## Mn3AlC (Pm-3m): adjusting the pressure to match a given lattice parameter a

Here is a search problem. For Mn3AlC (Pm-3m), at which pressure does the lattice parameter a come to 3.803 Å within 0.003 Å? The runs use PBE in Quantum ESPRESSO. The available settings are limited to 0, 2.5, 5 and 10 GPa.

As a starting point we take 5 GPa, which gives 3.774 Å. So far the result is too low. Here it helps that pressure usually shortens the lattice parameters. Following that, we move to 2.5 GPa, which gives 3.788 Å.

Using a linear estimate through the last two points gives about -0.2 GPa. The nearest setting is 0 GPa, and there the value is 3.803 Å. The result falls within the tolerance, so the search is finished after three runs.